Task: find the strain along [100] under uniaxial stress at which the density of NbW2CN2 (Amm2) reaches 13.573 g/cm³, within 0.007 g/cm³. Calculations use MACE-MPA-0 in MACE. Calculations are restricted to the settings -3, -2, -1 and 0 %.

A first run at −3 % gives a value of 13.613 g/cm³. The result so far is too high, and stretching a crystal usually lowers its density. On that basis the search continues with −2 %, which returns 13.572 g/cm³.

This agrees with the target within tolerance, which ends the search. From the runs, the setting for exactly 13.573 g/cm³ is estimated by interpolation at about −2.02 %.